The question is at which share of Tl replaced by In the effective hole mass of Tl3SbS4 (I-43m) reaches 0.535 mₑ, within 0.010 mₑ. This can be answered with calculations using PBE in VASP. Only the following settings can be run: 0, 33.3, 66.7 and 100 %.

Starting at 100 %, the calculation gives 0.509 mₑ. At an end of the range, the first value was too low. There is nothing further out to try, so the search steps inward to 33.3 %, where the value is 0.602 mₑ. A straight line through the last two runs reaches the target at about 81 %. The nearest available setting is 66.7 %, which gives 0.535 mₑ. This result is close enough to 0.535 mₑ, and the search ends after three runs.